Finding the strain along [001] under uniaxial stress that gives Hf2TiGeO8 (P2) a chosen transverse strain

The target is a transverse strain of -0.557 % for Hf2TiGeO8 (P2), within 0.050 %. The setting to vary is the strain along [001] under uniaxial stress. Each run uses PBEsol in GPAW. Only the following settings can be computed: -1.5, -0.75, +0.75 and +1.5 %.

We start at -0.75 %. The result is 0.253 %. The value so far is too high. We know that a crystal that is stretched in one direction usually shrinks across it. The next setting is therefore +0.75 %. It gives -0.266 %. The linear estimate from the last two runs is about +1.59 %. We run the nearest setting, +1.5 %. The result is -0.529 %. This is within the tolerance. The search ends.